Finding the biaxial strain in the (10-10) plane for a target volume per atom in Nb5C2N3 (R-3m)

This run series determines the biaxial strain in the (10-10) plane at which the volume per atom of Nb5C2N3 (R-3m) reaches 11.026 Å³, within 0.020 Å³. Each run is a PBE calculation in the unnamed code. The available settings are limited to 0, +1, +2 and +3 %.

A first calculation is made at +3 %. It returns 11.465 Å³. The value so far is too high. Since stretching a crystal usually gives it more volume, the next setting is taken from the side this points to. That setting is +1 %. It gives 11.176 Å³. The last two results define a straight line. This line meets the target at about 0.0 %. The next run uses the nearest setting, 0 %, and gives 11.038 Å³. This meets the tolerance. The workflow ends the search.

Each run of the workflow has one row in the table below. The rows keep the order of the runs.

| strain (%) | volume per atom (Å³) |
|---|---|
| 3 | 11.465 |
| 1 | 11.176 |
| 0 | 11.038 |